**Finding the biaxial strain in the (100) plane that gives Fe2C (Pnnm) a desired maximum atomic spin moment**

This section seeks the biaxial strain in the (100) plane at which Fe2C (Pnnm) attains a maximum atomic spin moment of 1.60 μB, to within 0.01 μB, using BLYP as implemented in VASP. The calculations start from crystal structures that had already been relaxed with PBEsol. Calculations are available only at -1.5, 0, +1.5 and +3 %, so the answer can be given only in terms of these settings.

At 0 %, the initial run produces 1.55 μB. The result falls short of the target, and because one run gives no indication of direction, a second run at +3 % is needed. It returns 1.66 μB. The last two runs, joined by a straight line, suggest that the target lies at about +1.4 %. The next run therefore uses +1.5 %, the nearest setting available, and gives 1.61 μB. This falls within the tolerance around the target of 1.60 μB, so the search closes after three runs.